The aim is to find the pressure at which ZrTi3O8 (C2/m) reaches a volume per atom of 11.06 Å³, to within 0.03 Å³. We use PBE calculations, run in CP2K. The workflow supports runs at 0, 3, 6 and 12 GPa and at no other settings.

We start at 12 GPa, which gives 10.64 Å³. So far the result is too low. We know that pressure lowers the volume per atom, and that points the search toward 3 GPa. The run with 3 GPa gave 11.07 Å³. That is inside the tolerance for a target of 11.06 Å³, so we stop after two runs.